## Reaching a wanted lattice parameter c in SiGe (Cm): a scan of the pressure

Calculations with LDA in VASP 6.6.1 are used to find the pressure at which SiGe (Cm) has a lattice parameter c of 6.407 Å, to within 0.005 Å. The choice is limited to 0, 1, 2 and 3 GPa, because runs were possible only at these settings.

The first run, at 0 GPa, gives 6.420 Å. Up to this point the value was too high. It is known that pressure usually shortens the lattice parameters, so the search moved to 1 GPa and obtained 6.396 Å. The neighbouring settings 0 GPa and 1 GPa gave results on either side of 6.407 Å, but neither came within the tolerance. The closer of the two was 1 GPa, with 6.396 Å. A straight line between the two results reaches 6.407 Å at about 0.5 GPa.